# How the strain along [001] under uniaxial stress can be chosen to give Al2SiO5 (Pnma) a set volume per atom

For Al2SiO5 (Pnma), we look for the strain along [001] under uniaxial stress that brings the volume per atom to 10.14 Å³, allowing a deviation of 0.01 Å³, and we do so by running rigid-ion Morse calculations in LAMMPS. The calculations, however, can be carried out only at -1, 0, +1 and +2 %, so any answer has to come from among these settings.

Our first run is made at +1 % and returns 10.09 Å³. To correct a value that is too low, we use the fact that stretching a crystal usually gives it more volume. It points to +2 % as the next setting, for which we find 10.14 Å³. This meets the target of 10.14 Å³ within the tolerance, which brings the search to an end.